The question is which of 13 crystals of four elements has a maximum zone-centre phonon frequency without LO shift of 559.85 cm⁻¹, within 20.00 cm⁻¹. We calculate the maximum zone-centre phonon frequency without LO shift with PBEsol in the unnamed plane-wave code, one candidate at a time.

So before starting, here is the mean nearest-neighbour distance of each candidate, as found in earlier calculations.

| candidate | structure | mean nearest-neighbour distance (Å) |
|---|---|---|
| ZnCd3HgTe5 | Cm | 2.738 |
| Mg2ZnCdTe4 | P3m1 | 2.731 |
| SrCaCd4P4 | C2/m | 2.680 |
| Ba2Sc3GaO8 | P3 | 2.028 |
| Cd4TeSe2S | Pm | 2.601 |
| ZrTiZn2O6 | R3 | 1.952 |
| TaNbVC3 | I4mm | 2.125 |
| Ba3Hf2PbO9 | P4/mmm | 2.256 |
| Sr2SiGeO6 | Fm-3m | 1.988 |
| Ti4Mo2CN | P-3m1 | 2.267 |
| Bi2SeCl2O | P-4m2 | 2.828 |
| GaB2SbP2 | P3m1 | 2.111 |
| HfTiPC | P3m1 | 2.295 |

For crystals of four elements, the mean nearest-neighbour distance and the maximum zone-centre phonon frequency without LO shift have mostly moved in opposite directions in earlier results: a larger mean nearest-neighbour distance, a lower maximum zone-centre phonon frequency without LO shift. That tells us where to look next.

Let's begin with TaNbVC3. Its maximum zone-centre phonon frequency without LO shift is 750.66 cm⁻¹. The result is above the target, so we pick a crystal with a larger mean nearest-neighbour distance, namely HfTiPC at 2.295 Å, and get 555.13 cm⁻¹. This result falls within the tolerance, which makes this crystal the one being looked for.